We ask at which biaxial strain in the (001) plane the mean nearest-neighbour distance of Al2Ga2SbN3 (Pm) reaches 1.981 Å, within 0.001 Å. We answer this with LDA calculations in CP2K. Calculations are available only at -2.25, -1.5, -0.75 and 0 %.

Our first run uses −0.75 % and returns 1.983 Å. The result to date is too high. The next step follows from the fact that stretching a crystal usually moves its atoms apart. Setting −2.25 % gives 1.971 Å. The values at −2.25 % and −0.75 % lie on either side of the target. A run at −1.5 % in between yields 1.977 Å. The target of 1.981 Å lies between the results for −1.5 % and −0.75 %. These are neighbouring settings. Neither result lies within the tolerance. The closest is −0.75 %, with 1.983 Å. Linear interpolation reaches the target at about −1.00 %.

All runs are listed below in the order in which they were made.

```
strain (%)  mean nearest-neighbour distance (Å)
−0.75                                     1.983
−2.25                                     1.971
−1.5                                      1.977
```